Out of 12 films with (11-20) faces that contain copper, the aim was to find one with a work function of 4.16 eV, allowing 0.05 eV. Candidates were calculated one after another with r2SCAN in VASP. Each candidate's mean nearest-neighbour distance had been calculated earlier. The values were as follows.

```
candidate	crystal structure	film	mean nearest-neighbour distance (Å)
Al3CuAg(11-20)	P3m1	6.3 Å	2.53
Al4CuRu(11-20)	R-3m	4.1 Å	2.43
Cu2Ag(11-20)	P-3m1	5.4 Å	2.48
Al2Cu(11-20)	CdI2 type	5.7 Å	2.47
AlCu(11-20)	WC type	8.3 Å	2.48
Cu2AsCl(11-20)	P3m1	8.3 Å	2.25
ScCu2IN2(11-20)	P-6m2	4.8 Å	2.06
ZnCuTe2(11-20)	P3m1	4.1 Å	2.48
CuAg(11-20)	R-3m	6.9 Å	2.59
CrCuS2(11-20)	R3m	3.5 Å	2.22
CuRhO2(11-20)	R-3m	4.6 Å	1.86
NiCuSb2(11-20)	P-3m1	8.1 Å	2.51
```

The choice was guided by earlier results for films with (11-20) faces that contain copper: among them, a larger mean nearest-neighbour distance mostly came with a smaller work function.

Starting with Cu2Ag(11-20), we found a work function of 4.26 eV. Being too high, the result led to the choice of NiCuSb2(11-20), a crystal with a larger mean nearest-neighbour distance of 2.51 Å, which yielded 4.60 eV. The rule of thumb failed for NiCuSb2(11-20), whose result moved away from the target. Since mean nearest-neighbour distance evidently did not settle the matter alone, we carried on. Since the last result was too high, a candidate with a larger mean nearest-neighbour distance was taken. For CuAg(11-20) (2.59 Å), 4.17 eV was obtained. The value was close enough to 4.16 eV, and the search stopped with this crystal.